Target: a mean nearest-neighbour distance of 2.4100 Å for NiCu3 (Cmmm), with a tolerance of 0.0010 Å. We vary the pressure and calculate each case with r2SCAN in GPAW 26.7.0. Any run has to use one of 0, 1.5, 3, 4.5 and 6 GPa. Settings in between are not available.

Run one, at 3 GPa: 2.4221 Å.

The current value is too high, and pressure usually brings the atoms closer together. So the next run uses 6 GPa. The result is 2.4105 Å. That is inside the tolerance. No further runs are needed.